Search for a target formation energy among crystals of space group Pm that contain selenium

Which of 11 crystals of space group Pm that contain selenium has a formation energy of −0.427 eV/atom, within 0.030 eV/atom? To answer this, the formation energy is computed with r2SCAN+D3(BJ), using GPAW 26.7.0, for one candidate at a time.

Before the search, the mean atomic mass of all candidates is known. The values are given below.

```
candidate      mean atomic mass (u)
ZrHf3Se3S5                       85
Bi4Sb4TeSe5S6                   102
MoTeSe                          101
TiTeSe2                          83
W4Te7Se                         142
Al6Ga2Te3Se5                     67
Al7GaTe3Se3S2                    59
WMo3Se8                          92
Ti2Te3Se3                        89
W2Mo2TeSe7                      103
Hf2Sn2Se3S5                      83
```

Among crystals of space group Pm that contain selenium, a higher mean atomic mass has mostly gone with a higher formation energy in earlier results, and the search makes use of this.

The first candidate is ZrHf3Se3S5, whose formation energy comes out as −1.772 eV/atom. Because the last result is too low, the search moves to a crystal with a higher mean atomic mass, namely W4Te7Se (142 u). The result is −0.168 eV/atom. The result lies above the target, so the search turns to Bi4Sb4TeSe5S6, whose mean atomic mass of 102 u is lower. Its calculated value is −0.367 eV/atom. A straight line through the last two results places the target at a mean atomic mass of about 90 u. Of the remaining candidates, Ti2Te3Se3 comes nearest, with 89 u, and it gives −0.768 eV/atom. The last two results, joined by a straight line, indicate a mean atomic mass of about 100 u. The next candidate is therefore MoTeSe, whose mean atomic mass of 101 u is closest, and the calculation gives −0.446 eV/atom. This crystal meets the target of −0.427 eV/atom within the tolerance, and the search ends after five runs.